# Which of the crystals that contain scandium has the wanted formation energy

There are 10 crystals that contain scandium to choose from. The aim is a formation energy of -0.97 eV/atom, within 0.10 eV/atom. Candidates are calculated one after the other with PBEsol in VASP 6.6.1.

The table below gives the mean nearest-neighbour distance for each candidate. These values come from earlier calculations.

\begin{tabular}{lr}
\hline
candidate & mean nearest-neighbour distance (Å) \\
\hline
ScSbSe3 (Cc) & 2.716 \\
ScBN2 (R-3m) & 1.970 \\
YScCu2 (Heusler) & 2.878 \\
Sc2FeBiO6 (Cm) & 1.934 \\
Mg2ScTa (Pmm2) & 2.901 \\
Lu2ScAlO6 (C2/m) & 1.973 \\
ScAuTeS (Pmm2) & 2.541 \\
LuYSc2Ta4O16 (C2) & 1.955 \\
Sr2ScNbO6 (Pmm2) & 2.097 \\
Sc2AlGaN4 (Cm) & 2.106 \\
\hline
\end{tabular}

Among crystals that contain scandium, a larger mean nearest-neighbour distance mostly goes with a higher formation energy. Earlier results show this. We use it to choose the next candidate.

First, Mg2ScTa is calculated. Its formation energy is 0.26 eV/atom. This is above the target. A smaller mean nearest-neighbour distance should help. ScSbSe3 has a mean nearest-neighbour distance of 2.716 Å, and its result is -0.84 eV/atom. The value lies above the target. So the next candidate should have a smaller mean nearest-neighbour distance. We take ScAuTeS, whose mean nearest-neighbour distance is 2.541 Å. The result is -0.91 eV/atom. This crystal meets the target within the tolerance. No further candidates are needed.